Tuning the lattice parameter a of Cd6SeS5 (Cm) by share of S replaced by Te

At which share of S replaced by Te does Cd6SeS5 (Cm) have a lattice parameter a of 16.24 Å, within 0.07 Å? This is determined with PBEsol calculations in VASP. The answer must come from runs at 0, 40, 60, 80 and 100 %, since these are the only settings that can be computed.

At 0 %, the result is 15.34 Å. The opening run at the end of the available range fell short of the target. With one side excluded, 40 % is tried next. It gives 15.94 Å. A straight-line estimate gives about 60 %. The nearest setting, 60 %, yields 16.25 Å. This is close enough to 16.24 Å. The search is complete.

The following table summarizes each run in the sequence in which it was carried out.

```
share replaced (%)  a (Å)
0                   15.34
40                  15.94
60                  16.25
```